This part asks at which share of Ag replaced by Ga the density of LiMg2Ag (Heusler) comes to 2.8 g/cm³, with a tolerance of 0.1 g/cm³. To answer this, calculations were run with revTPSS in VASP 6.6.1. Calculations can only be carried out at the following settings: 0, 25, 50, 75 and 100 %.

Starting at 50 %, the calculated value is 3.3 g/cm³.

Because the result is too high and the direction is not yet known, a second run is made at 25 %. This gives 3.5 g/cm³.

Because the last step was in the wrong direction, 75 %, on the opposite side, is tried next. It gives 3.1 g/cm³.

The direction was right, but the step was not large enough, so 100 % is tried next and gives 2.9 g/cm³.

Since this lies within the tolerance, no further runs are needed.